The task is to find the thickness of a film with (100) faces at which Na2TeO3 (Pma2) has a mean nearest-neighbour distance of 2.0876 Å, within 0.0010 Å. The runs use PET-OMAD-S in UPET. Results can be obtained for 5.3, 10.6, 15.9 and 21.2 Å, and for no other settings.

A first calculation at 21.2 Å yields 2.0828 Å.

Result of the first run: too low, at an extreme setting. That leaves the settings on one side only. Next: 15.9 Å, which gives 2.0847 Å.

The value moved toward the target without reaching it. Going further, to 10.6 Å, gives 2.0878 Å.

With 2.0878 Å at 10.6 Å, the target of 2.0876 Å is met after three runs.